Problem: find the pressure for which the calculated lattice parameter c of HgPbSeS (Pmm2) lies within 0.0100 Å of 4.1092 Å. Method: PBE+D3, in CP2K. Only the following settings are available for runs: 0, 3, 4.5 and 6 GPa.

Starting at 6 GPa, we find 4.0589 Å. Because pressure usually shortens the lattice parameters, a result that is too low points toward 4.5 GPa. Running at 4.5 GPa, we obtain 4.0854 Å.

From a straight line through the last two points we estimate 3.2 GPa. The closest setting available is 3 GPa, giving 4.1150 Å. This is within the tolerance, so 3 GPa is our answer, with a value of 4.1150 Å after three runs.